For In5Cl9 (R-3c), we are looking for the biaxial strain in the (0001) plane that gives a mean nearest-neighbour distance of 2.657 Å within 0.001 Å. Each run is a PBEsol calculation in VASP. Runs are only possible at -2.4, -1.2, 0, +1.2 and +2.4 %.

First up is the run at 0 %, which gives 2.651 Å. That is too low, and one run doesn't tell us which way to go, so we tried +2.4 % next. It gives 2.647 Å. A straight line through the last two runs reaches the target at about -3.6 %. The nearest setting we can use is -2.4 %, which gives 2.657 Å. That result falls inside the tolerance, which completes the search.